Target electron affinity in films with (101) faces

Which of 12 films with (101) faces has an electron affinity of 3.437 eV, within 0.070 eV? The electron affinity is calculated with r2SCAN in VASP 6.6.1, one candidate at a time. For each candidate, the band gap is known from earlier calculations:

| candidate | crystal structure | film | band gap (eV) |
|---|---|---|---|
| TlS(101) | I4/mcm | 5.1 Å | 1.69 |
| Hf2N2O(101) | I4/mmm | 11.2 Å | 2.76 |
| GeO2(101) | rutile | 12.1 Å | 2.45 |
| RbInTe2(101) | I4/mcm | 5.6 Å | 2.25 |
| NaReO4(101) | I4_1/a | 9.8 Å | 4.09 |
| TeO2(101) | P4_12_12 | 8.1 Å | 2.79 |
| ZrGeO4(101) | I4_1/a | 13.3 Å | 3.98 |
| BaRu2As2(101) | I4/mmm | 3.9 Å | 0.18 |
| ZrSO(101) | P4/nmm | 9.3 Å | 1.67 |
| InTlTe2(101) | I4/mcm | 10.9 Å | 1.13 |
| CaWO4(101) | I4_1/a | 9.5 Å | 4.69 |
| Bi2TeO2(101) | I4/mmm | 11.4 Å | 0.86 |

Among films with (101) faces, a larger band gap has mostly gone with a smaller electron affinity in earlier results, and the search uses this as a guide.

The first candidate is GeO2(101), with an electron affinity of 5.215 eV.

The result exceeds the target. Moving to a larger band gap, we take CaWO4(101) (4.69 eV), which gives 1.662 eV.

From a straight line through the last two points, the target lies at a band gap of about 3.57 eV, so ZrGeO4(101), the nearest remaining candidate at 3.98 eV, is next and gives 2.372 eV.

The last two results, on a straight line, place the target near a band gap of 2.91 eV. We take TeO2(101), the closest of the rest at 2.79 eV, and obtain 3.500 eV.

This value matches the target of 3.437 eV within the tolerance, so the search ends with this crystal.